# Determination of the pressure at which AlBSbN (Pmm2) attains a target lattice parameter c

The question addressed here was at which pressure the lattice parameter c of AlBSbN (Pmm2) would equal 5.462 Å to within 0.020 Å. It was answered with LDA calculations in SIESTA. The grid of settings comprised 0, 3, 6, 9 and 12 GPa only.

At 12 GPa, the initial calculation yielded 5.129 Å. The run so far had given a value that was too low. The next setting, 9 GPa, was taken on the side indicated because pressure usually shortens the lattice parameters. It yielded 5.190 Å. Proceeding further in the same direction, to 3 GPa, gave 5.342 Å. The straight line through the previous two runs crossed the target at about -1.7 GPa. At 0 GPa, the setting nearest to this, the value was 5.460 Å. This agreed with the target of 5.462 Å within the tolerance, and no more runs were needed after four runs.